Suppose we need the transverse strain of SrAgAs (P6_3/mmc) to be -0.7 %, to within 0.1 %. At which strain along [1-100] under uniaxial stress does that happen? Calculations with LDA in GPAW 26.7.0 can tell us. For this question, the allowed settings are -2.4, -1.2, +1.2 and +2.4 %. A run at any other setting is not possible.

As a first run, we take -2.4 %. This gives 0.8 %. So far the value is too high. Since a crystal that is stretched in one direction usually shrinks across it, the next setting should lie on the side this points to, so we try +1.2 %. It gives -0.4 %. From the last two runs, a linear estimate puts the target at roughly +2.1 %. We take +2.4 %, the nearest available setting, and obtain -0.7 %. Since this lies within the tolerance, no further runs are needed.